The uniaxial stress of GaIn3Se4 (I-42m) as a function of strain along [001] under uniaxial stress: locating the target

For GaIn3Se4 (I-42m), we are looking for the strain along [001] under uniaxial stress that gives a uniaxial stress of 0.544 GPa within 0.100 GPa. Each run is an r2SCAN calculation in VASP 6.6.1. Only -1.5, -0.75, +0.75 and +1.5 % are open to us as settings for the runs.

First up is the run at +1.5 %, which gives 1.018 GPa. Our current value is too high, and more stretching needs more tensile stress. That tells us which side to search, so the next setting was -0.75 %, giving -0.528 GPa. Drawing a straight line through the last two results puts the target near +0.81 %. We ran the closest available setting, +0.75 %, and got 0.508 GPa. At +0.75 % we get 0.508 GPa, close enough to 0.544 GPa, and the search ends after three runs.

The table below lists every run described above, in the order in which it was done.

\begin{tabular}{lr}
\hline
strain (\%) & uniaxial stress (GPa) \\
\hline
1.5 & 1.018 \\
-0.75 & -0.528 \\
0.75 & 0.508 \\
\hline
\end{tabular}